Finding the biaxial strain in the (001) plane for a set density in ReWO6 (P4/mmm)

Here, PBE calculations in GPAW locate the biaxial strain in the (001) plane that gives ReWO6 (P4/mmm) a density of 6.92 g/cm³ to within 0.02 g/cm³. Only the settings -0.75, 0, +0.75 and +1.5 % are available for this search.

Starting at 0 %, the calculation gives 7.06 g/cm³. The value so far is too high. Since stretching a crystal usually lowers its density, the search moves to +1.5 %, which gives 6.86 g/cm³.

A linear estimate from the last two runs puts the target near +1.05 %. The run at +0.75 %, the closest setting available, gives 6.96 g/cm³. No available setting meets the target of 6.92 g/cm³. It lies between the results for the neighbouring settings +0.75 % and +1.5 %, neither of which comes close enough. The nearer one, +0.75 %, gives 6.96 g/cm³, and linear interpolation places the target near +1.05 %.